The pressure required for the density of Ba2CdGeO5 (Pmm2) to reach 6.4 g/cm³, within a tolerance of 0.1 g/cm³, is located by a series of revPBE runs in SIESTA. Runs could be performed at 0, 3, 6 and 12 GPa only.

An initial run at 0 GPa yields 5.6 g/cm³. The current value was too low. Given that pressure raises the density, a run at 6 GPa was carried out, and 6.0 g/cm³ was found. A linear estimate from the last two runs places the target near 12.0 GPa, so the closest available setting, 12 GPa, is used next and yields 6.4 g/cm³. The target of 6.4 g/cm³ is thus met within the tolerance, and no further runs were required.